## What pressure brings the lattice parameter a of Zr3PbO4F6 (Fm-3m) to a target value

To find the pressure at which the lattice parameter a of Zr3PbO4F6 (Fm-3m) comes to 10.62 Å (within 0.01 Å), I ran PBEsol calculations in the unnamed code. The available runs are at 0, 4, 8, 12 and 16 GPa, and computing at any other setting was not possible.

Starting at 0 GPa, the result is 10.90 Å. So far the result is too high, and pressure usually shortens the lattice parameters. That points to 4 GPa, and running it gave 10.82 Å. Right direction, not far enough. Going further to 8 GPa gives 10.75 Å. Linearly, the last two runs point to about 15.4 GPa. I used 16 GPa, the nearest setting, and got 10.62 Å. That is within tolerance of the target, so the search stops here.